To find a crystal among 13 films that contain strontium with a surface energy of 0.471 J/m² (within 0.030 J/m²), candidates were calculated one after another at the PBE level using GPAW 26.7.0.

From earlier calculations, the mean nearest-neighbour distance is available for all candidates. These values are listed below.

| candidate | crystal structure | film | mean nearest-neighbour distance (Å) |
|---|---|---|---|
| Sr2ZrHfO6(001) | P2_1/c | 5.9 Å | 2.092 |
| BaSrBi(010) | Imm2 | 8.0 Å | 3.529 |
| SrMoGeO6(11-20) | P312 | 7.7 Å | 1.898 |
| NaSrP(10-10) | P-62m | 20.0 Å | 2.975 |
| SrAg4As2(10-11) | R-3m | 7.9 Å | 2.699 |
| SrB6(110) | Pm-3m | 8.9 Å | 1.875 |
| SrAl4(100) | I4/mmm | 6.7 Å | 2.830 |
| SrF2(111) | fluorite | 16.9 Å | 2.526 |
| SrGa2In2(010) | Imm2 | 4.9 Å | 2.867 |
| SrCo2As2(101) | I4/mmm | 7.5 Å | 2.458 |
| SrCa2MgPb2(100) | Pmn2_1 | 5.1 Å | 3.032 |
| Sr2HfO4(010) | Pbam | 15.5 Å | 2.204 |
| SrTe2(001) | Pa-3 | 4.0 Å | 2.975 |

In earlier results for films that contain strontium, crystals with a larger mean nearest-neighbour distance mostly had a lower surface energy, which guides the selection here.

The first candidate is NaSrP(10-10), with a calculated surface energy of 0.675 J/m². As the result is too high, SrCa2MgPb2(100) was taken next because of its larger mean nearest-neighbour distance, 3.032 Å, and it gives 0.460 J/m². With this result, the search has found the crystal it was looking for, after two runs.